**Biaxial strain in the (001) plane and the volume per atom of Ta3VW2N6 (Pmm2): locating a target value**

Find the biaxial strain in the (001) plane for which the volume per atom of Ta3VW2N6 (Pmm2) equals 10.21 Å³, within 0.04 Å³. The calculations use r2SCAN and run in VASP. A calculation is possible at -1.5, 0, +1.5 and +3 %, but at no other setting.

We start at 0 %. The result is 10.29 Å³.

We have a value that is too high. It is known that stretching a crystal usually gives it more volume. This points to -1.5 % as the next setting. That run gives 10.07 Å³.

No setting meets the tolerance. The target 10.21 Å³ falls between the results for -1.5 % and 0 %, which are neighbouring settings. The closer of the two is 0 %. It gives 10.29 Å³. A linear estimate puts the target at about -0.5 %.